At which biaxial strain in the (110) plane does the volume per atom of WSi2 (I4/mmm) reach 13.47 Å³, to within 0.02 Å³? Calculations with MS0 in VASP 6.6.1 answer the question. The available runs cover -0.5, 0, +0.5 and +1 % and nothing in between.

The first run, at 0 %, gives 13.37 Å³. It is known that stretching a crystal usually gives it more volume. With the current value too low, the search moves to +1 % and obtains 13.60 Å³. A linear estimate from the last two results points to about +0.43 %. We run the nearest available setting, +0.5 %, and get 13.48 Å³. This result falls inside the tolerance, and the search stops here.

All of the runs discussed above are gathered here in the order they were performed.

| strain (%) | volume per atom (Å³) |
|---|---|
| 0 | 13.37 |
| 1 | 13.60 |
| 0.5 | 13.48 |